For Mg3Zn2Cd3S8 (C2/m), I want to know at which pressure the lattice parameter a equals 24.596 Å to within 0.030 Å. I run UPET with PET-OMat-S at a series of settings to find out. I can only run calculations at the following settings: 0, 1.5, 3, 4.5 and 6 GPa.

My first calculation was at 0 GPa. The result is 24.665 Å. The value so far was too high. Since pressure usually shortens the lattice parameters, I moved to 1.5 GPa, on the side this points to, and obtained 24.499 Å. I end this search without a setting that fits. The results for the neighbouring settings 0 GPa and 1.5 GPa lie on either side of 24.596 Å, yet both fall outside the tolerance. I report 0 GPa as the closest, with 24.665 Å, and note that a straight line between the two results would reach the target at about 0.6 GPa.